We seek the pressure at which GeSe (rock salt) has a mean nearest-neighbour distance of 2.733 Å, within 0.001 Å. The answer comes from LDA calculations in the unnamed plane-wave code. The available settings are 0, 0.5, 1 and 2 GPa. No others can be used.

The search begins at 0 GPa, with a result of 2.758 Å. The value so far is too high. It is known that pressure usually brings the atoms closer together. The next run therefore used 1 GPa and gave 2.745 Å. The last two runs suggest, on a straight line, about 1.92 GPa. So the next run is at 2 GPa, the nearest setting. It gives 2.733 Å. This is close enough to the target of 2.733 Å. The search stops here.

The table below lists all runs in the order they were made.

```
pressure (GPa)	mean nearest-neighbour distance (Å)
0	2.758
1	2.745
2	2.733
```